Our task is to find the biaxial strain in the (100) plane for which the mean nearest-neighbour distance of Ba2HfS4 (I4/mmm) comes to 2.6945 Å, allowing a deviation of 0.0030 Å. The calculations are done with PET-MAD-S 1.6 in UPET 0.3.1. Keep in mind that the search is limited to the settings -1.5, -0.75, 0, +0.75 and +1.5 %, because runs can only be carried out at these.

We begin at 0 % and obtain 2.6693 Å. The result so far is too low. Since stretching a crystal usually moves its atoms apart, the next setting should lie on the side that corrects this, so we ran +1.5 %, which gave 2.6926 Å. This meets the target within the tolerance, and the search stops here. All together, two runs were made.